**Setting the mean nearest-neighbour distance of HfSi2SnO8 (I-4m2) by varying the shear strain between [100] and [001]**

We search for the shear strain between [100] and [001] that sets the mean nearest-neighbour distance of HfSi2SnO8 (I-4m2) to 1.7219 Å within 0.0005 Å. Each run uses SevenNet-0 in SevenNet 0.13.0. Calculations are available only at 0, +1.5, +3 and +4.5 %.

We begin with 0 %, which gives 1.7252 Å.

Starting from the end of the range gives a value that exceeds the target. All remaining settings lie on one side. The next choice is +1.5 %, giving 1.7222 Å. With this result inside the tolerance, the search stops.